The pressure at which the lattice parameter c of BN (P-6m2) equals 6.0863 Å within 0.0300 Å is sought. Calculations are carried out with rev-vdW-DF2 in VASP 6.6.1. Runs are restricted to the settings 0, 1.5, 3 and 6 GPa.

The search is started at 0 GPa, where 6.4766 Å is found.

The next setting is 3 GPa, since the value so far is too high and pressure usually shortens the lattice parameters. The run with 3 GPa returns 6.1072 Å.

The target is thereby met within the tolerance, so no further runs are made.